Which of the 14 crystals of space group C2/c that contain nitrogen has a band gap of 1.3 eV, give or take 0.1 eV? I checked one candidate at a time with PBEsol calculations in GPAW. Earlier calculations already give the formation energy of every candidate, listed below.

| candidate | formation energy (eV/atom) |
|---|---|
| AlIn2N3 | -0.21 |
| SrC2N2O2 | -1.16 |
| Zr2CN | -1.50 |
| Sc2AlN3 | -1.73 |
| TiTaNbN3 | -1.42 |
| Sc2InN3 | -1.29 |
| SrC2S2N2 | -0.45 |
| ScAlInN3 | -0.96 |
| Ti3CN2 | -1.61 |
| SrTe2C2N2 | -0.10 |
| HfTi2CN2 | -1.59 |
| Y2InN3 | -1.18 |
| SrSe2C2N2 | -0.28 |
| Zr2HfN3 | -1.94 |

To choose, I relied on what earlier results show for crystals of space group C2/c that contain nitrogen: where the formation energy is higher, the band gap is mostly larger too. I started with SrC2S2N2, which gave 3.7 eV. Since the result was too high, I moved to a crystal with a lower formation energy, TiTaNbN3 (-1.42 eV/atom), and got 0.0 eV. A straight line through the last two results puts the target at a formation energy of about -1.08 eV/atom. Of the candidates left, SrC2N2O2 comes nearest (-1.16 eV/atom), and it gave 5.2 eV. The last two results, joined by a straight line, point to a formation energy of about -1.35 eV/atom. Among those left, Sc2InN3 is closest with -1.29 eV/atom. Its result was 1.3 eV. This one fits, and the search ended after four runs.